### Pressure and the density of CdSe (zinc blende)

The aim was to find the pressure that brings the density of CdSe (zinc blende) to 5.811 g/cm³, within 0.020 g/cm³. I calculated it with r2SCAN in GPAW. Only the settings 0, 1.5, 3 and 4.5 GPa are open to calculation here.

A first calculation at 4.5 GPa gives 5.947 g/cm³. The current value is too high. From physics, pressure raises the density. The next setting is therefore 1.5 GPa, and there the value is 5.681 g/cm³. A straight line through the last two runs reaches the target at about 3.0 GPa. The nearest setting available is 3 GPa, which gives 5.819 g/cm³. This is within the tolerance, so I ended the search here.